### Finding the strain along [111] under uniaxial stress that gives C (diamond) the wanted Poisson's ratio

The goal is a Poisson's ratio of 0.0642, within 0.0010, for C (diamond). The setting to adjust is the strain along [111] under uniaxial stress, and each run uses PBEsol in Quantum ESPRESSO. Keep in mind that calculations are possible at -2.4, -1.2, 0, +1.2 and +2.4 % only.

The search begins at 0 %, which gives 0.0774. Next, to find out which way to move from a value that is too high, we run at +2.4 %: 0.0646. With this, the result is within the tolerance and we stop after two runs.